# Searching aluminium-doped crystals for a wanted maximum gap near the Fermi level

The question is which of 17 aluminium-doped crystals has a maximum gap near the Fermi level of 2.976 eV, within 0.100 eV. It is answered by calculating the maximum gap near the Fermi level of the candidates one by one, with r2SCAN in the unnamed plane-wave code. Before the search is started, the known values of distance to the site's neighbours for the candidates are listed, taken from earlier calculations.

<table>
<tr><th>candidate</th><th>crystal structure</th><th>defect</th><th>mean distance to neighbours (Å)</th></tr>
<tr><td>HfPbO3</td><td>R3c</td><td>Al-doped, cell of 30 atoms</td><td>2.01</td></tr>
<tr><td>SiGe3O8</td><td>C2</td><td>Al-doped, cell of 24 atoms</td><td>1.74</td></tr>
<tr><td>Mg2Cd2Te3Se</td><td>C2</td><td>Al-doped, cell of 32 atoms</td><td>2.69</td></tr>
<tr><td>Ga2SeS2</td><td>I4_1md</td><td>Al-doped, cell of 30 atoms</td><td>2.31</td></tr>
<tr><td>PtS</td><td>P4_2/mmc</td><td>Al-doped, cell of 32 atoms</td><td>2.41</td></tr>
<tr><td>BaNi2As2O8</td><td>R-3</td><td>Al-doped, cell of 52 atoms</td><td>1.91</td></tr>
<tr><td>MgZn2Te3</td><td>Imm2</td><td>Al-doped, cell of 30 atoms</td><td>2.69</td></tr>
<tr><td>CuIrGeS4</td><td>Imma</td><td>Al-doped, cell of 28 atoms</td><td>2.40</td></tr>
<tr><td>InCuO2</td><td>R-3m</td><td>Al-doped, cell of 28 atoms</td><td>1.95</td></tr>
<tr><td>NaSnP</td><td>P6_3mc</td><td>Al-doped, cell of 24 atoms</td><td>2.39</td></tr>
<tr><td>CdCN2</td><td>R-3m</td><td>Al-doped, cell of 64 atoms</td><td>1.71</td></tr>
<tr><td>In2S3</td><td>R-3c</td><td>Al-doped, cell of 30 atoms</td><td>2.47</td></tr>
<tr><td>InCuTe2</td><td>I-42d</td><td>Al-doped, cell of 32 atoms</td><td>2.67</td></tr>
<tr><td>GaN</td><td>wurtzite</td><td>Al-doped, cell of 48 atoms</td><td>1.90</td></tr>
<tr><td>Ga3InN4</td><td>P6_3mc</td><td>Al-doped, cell of 32 atoms</td><td>1.91</td></tr>
<tr><td>ZrTiPb2O6</td><td>P4mm</td><td>Al-doped, cell of 30 atoms</td><td>1.81</td></tr>
<tr><td>MgPbTeSe</td><td>R3m</td><td>Al-doped, cell of 28 atoms</td><td>2.97</td></tr>
</table>

From earlier results it is known that, for aluminium-doped crystals, the maximum gap near the Fermi level is mostly smaller when the distance to the site's neighbours is larger. This rule, which is limited to aluminium-doped crystals, is followed here. To begin with, the maximum gap near the Fermi level of Al-doped SiGe3O8 is calculated. It is 4.591 eV. This result is too high, so a crystal with a larger distance to the site's neighbours is chosen next: Al-doped Ga2SeS2, whose distance to the site's neighbours is 2.31 Å. It gives 2.947 eV. The target, 2.976 eV, is met within the tolerance, so the search ends with this crystal after two runs.